Calculations with WC in FLEUR MaX-R8.1 are used to find the strain along a shortest lattice vector under uniaxial stress at which the minimum direct gap of WS2 (single layer) equals 1.562 eV to within 0.010 eV. Prior to the calculations reported here, each structure was relaxed with PBE. Within this work, runs are possible at 0, +1.5, +3 and +4.5 % and at no other settings.

At 0 %, the first run yields 1.806 eV. A value that is too high at an end of the range leaves just one direction to go. So the search moves to +3 %. This run gives 1.645 eV. A straight line through the last two runs reaches the target at about +4.5 %. The nearest available setting is +4.5 %, and it gives 1.562 eV. This is within the tolerance, so the search ends here.